**Search over biaxial strain in its plane for a target film height in Ca2CuBr2O2 (single layer)**

Goal: find the biaxial strain in its plane at which the film height of Ca2CuBr2O2 (single layer) reaches 5.78 Å, within 0.01 Å. We run LDA calculations in SIESTA. The only settings we can calculate are 0, +0.8, +1.6 and +2.4 %.

We begin with 0 %, which yields 5.86 Å.

The value from the first run, at an end of the range, is too high. The search therefore continues on the remaining side with +0.8 %, and the result is 5.82 Å.

Drawing a straight line through the last two points puts the target near +1.60 %. At +1.6 %, the nearest option, we obtain 5.78 Å.

The value is close enough to 5.78 Å, so the search closes after three runs.